Biaxial strain in the (001) plane as a control on the volume per atom of AlInAs2 (P-4m2)

We ask at which biaxial strain in the (001) plane the volume per atom of AlInAs2 (P-4m2) reaches 24.79 Å³, within 0.05 Å³, and answer with LDA calculations in CP2K 2026.2. Runs are available at -2.4, -1.2, 0, +1.2 and +2.4 % and at no other setting.

The search begins at +1.2 %, which gives 25.05 Å³. The value so far is too high. Since stretching a crystal usually gives it more volume, the search moves to 0 %, which gives 24.78 Å³. This is within the tolerance, so the search ends.